# Finding the pressure that gives LiCl (rock salt) the wanted elastic constant C12

The goal is an elastic constant C12 of 31.4 GPa for LiCl (rock salt), with a tolerance of 0.8 GPa, and the setting we vary is the pressure. Each run is a PBEsol calculation in VASP. The set of possible runs is limited to 0, 2.5, 5 and 7.5 GPa.

Our first setting is 0 GPa, and it gives 20.9 GPa. So the opening run was at the edge of the range, and it gave too low a value. There is no room to go further out, which means every remaining candidate is on one side. We take 2.5 GPa next and get 25.4 GPa. A linear estimate from the last two points puts the target near 5.8 GPa. So we go to 5 GPa, the closest available setting, and get 29.7 GPa. We moved in the right direction but fell short, so the next run is further on, at 7.5 GPa, giving 33.7 GPa. Neither 5 GPa nor 7.5 GPa gives a result within the tolerance of the goal, even though 31.4 GPa lies between them and they are neighbours. The closer one is 5 GPa, which gives 29.7 GPa. Interpolating linearly between the two results, we would expect to reach the target at about 6.1 GPa.